This section records a search for the strain along [0001] under uniaxial stress that brings the mean nearest-neighbour distance of BaInAuAs2 (P3m1) to 2.7651 Å, with a tolerance of 0.0007 Å. All runs use PBEsol in VASP 6.6.1. Calculations are available only at the following settings: -3, -1.5, 0, +1.5 and +3 %.

The first run, at -1.5 %, gives 2.7676 Å.

The next run uses -3 % and gives 2.7649 Å. This choice follows from the value so far being too high, since stretching a crystal usually moves its atoms apart. This value is acceptable, being within the tolerance, and the search concludes with two runs in all.